Which of 12 crystals of space group R3m has an effective hole mass of 0.615 mₑ, within 0.020 mₑ? I worked through them one at a time with r2SCAN calculations in VASP 6.6.1. For the structures I used PBE relaxations done in advance, with a different method from the one used here. The table below lists the minimum direct gap of every candidate, as known from earlier calculations.

| candidate | minimum direct gap (eV) |
|---|---|
| AlGaSbAs | 0.7 |
| Y3Sc2Al2N7 | 1.3 |
| Al3GaInN5 | 1.6 |
| Si6SnC7 | 2.7 |
| AlBSbAs | 1.3 |
| Al6GaSb7 | 0.9 |
| AlIn4P5 | 1.2 |
| Zn4CdSe4S | 1.2 |
| B2PN | 1.5 |
| Al4Ga3As7 | 1.2 |
| Al2CS | 2.2 |
| CdPbSe2 | 1.6 |

For crystals of space group R3m, earlier results show that those with a larger minimum direct gap mostly have a larger effective hole mass, so I used that to guide the choice. For Al4Ga3As7, my first candidate, the effective hole mass is 0.200 mₑ. That is too low. The next candidate has a larger minimum direct gap. It is Al2CS, at 2.2 eV, and it gives 0.494 mₑ. A straight line through the last two results puts the target at a minimum direct gap of about 2.6 eV. Of the candidates left, Si6SnC7 comes nearest with 2.7 eV, and it gives 0.603 mₑ. That matches 0.615 mₑ, so this is the crystal I was after, found in three runs.